Which of 15 films that contain aluminium has an electron affinity of 2.595 eV, within 0.070 eV? The electron affinity is calculated for one candidate at a time, with WC in GPAW. All geometries had been relaxed with PBE prior to the calculations reported here. Earlier calculations give the band gap for every candidate, as shown in the table.

```
candidate,crystal structure,film,band gap (eV)
Ga3AlN4(11-20),P3m1,8.0 Å,1.810
AlInBiSb(11-20),R3m,9.2 Å,0.635
GaAlN2(11-20),R3m,7.9 Å,1.816
Al2Ga3N5(110),–,"8 Å, Al at the surface",1.453
AlBPN(11-20),P3m1,9.5 Å,1.582
LiAlO2(001),P4_12_12,9.4 Å,3.771
TaAlO4(001),C2/m,6.2 Å,4.259
Al6As5P(10-10),P31m,12.0 Å,1.564
Al3AsP2(100),Imm2,11.8 Å,1.110
Al2InSb2As(11-20),P3m1,4.4 Å,1.465
AlGaInP3(11-20),P3m1,4.0 Å,2.011
AlGaSbP(11-20),R3m,8.3 Å,0.954
AlGa2P2N(100),Imm2,7.3 Å,0.417
AlGaO3(0001),R-3,4.5 Å,2.734
AlGa2Sb2As(100),Imm2,8.6 Å,0.515
```

Within films that contain aluminium, those with a larger band gap have mostly shown a smaller electron affinity in earlier results, and this guides the search. The search begins with Al2InSb2As(11-20). Its electron affinity is 3.754 eV. To bring the value down, the search moves to a larger band gap. With 3.771 eV, LiAlO2(001) is chosen, and it gives 2.545 eV. This crystal meets the target within the tolerance, which ends the search after two runs.